### The biaxial strain in the (0001) plane at which GaInSe2 (P-6m2) reaches the wanted in-plane stress

We looked for the biaxial strain in the (0001) plane that brings the in-plane stress of GaInSe2 (P-6m2) to 1.303 GPa, with a tolerance of 0.100 GPa, using PBE+D3(BJ) in VASP 6.6.1. The calculations could be done at -1.6, -0.8, +0.8 and +1.6 % only.

At -0.8 %, the result is -0.739 GPa.

Our current value is too low. From physics we expect that more stretching needs more tensile stress. Following that, we chose +1.6 %, and it gave 1.354 GPa. This is close enough to 1.303 GPa, and we are done after two runs.